## Search for a specific transverse speed of sound among crystals of four elements

Which of the 9 crystals of four elements has a transverse speed of sound within 0.1 km/s of 3.0 km/s? I calculated the candidates in turn with PBEsol, using the unnamed code.

For each candidate, the volume per atom from earlier calculations is as follows.

| candidate | volume per atom (Å³) |
|---|---|
| Sc3Al3Ga2Ru (P-62m) | 17.279 |
| Nb4Al2CN (P-3m1) | 14.069 |
| Cd2SiGeP4 (I-4) | 21.502 |
| Ta2VCN2 (P3m1) | 10.141 |
| ScInW2O8 (P-3m1) | 17.786 |
| Th4SeS3O4 (I4mm) | 17.634 |
| Mg3ZnSn2O8 (R-3m) | 11.352 |
| ZrTiSi3Ge (C2) | 15.461 |
| SnPbSeS (R3m) | 25.931 |

Among crystals of four elements, a larger volume per atom has generally gone together with a lower transverse speed of sound in earlier results. The selection here is guided accordingly.

Starting with ZrTiSi3Ge, the result is 4.4 km/s. Since the result is above the target, I chose a crystal with a larger volume per atom, namely Cd2SiGeP4 (21.502 Å³), which gave 3.0 km/s. This crystal is accordingly the one that was being looked for, and no further candidates need to be examined.